## Finding the right biaxial strain in the (10-10) plane for a chosen volume per atom in Ba2LaTaO6 (R-3)

We look for the biaxial strain in the (10-10) plane that gives Ba2LaTaO6 (R-3) a volume per atom of 15.78 Å³, within 0.03 Å³. Each run is an r2SCAN calculation in the unnamed plane-wave code. Runs were possible at a fixed set of settings only. These were -2.4, -1.2, 0, +1.2 and +2.4 %.

At 0 %, the calculation gives 16.20 Å³. The current value is too high. Here the physics helps, since stretching a crystal usually gives it more volume. The next setting is therefore −2.4 %. It gives 15.79 Å³. Done. At −2.4 %, we get 15.79 Å³. In total, the search needed two runs.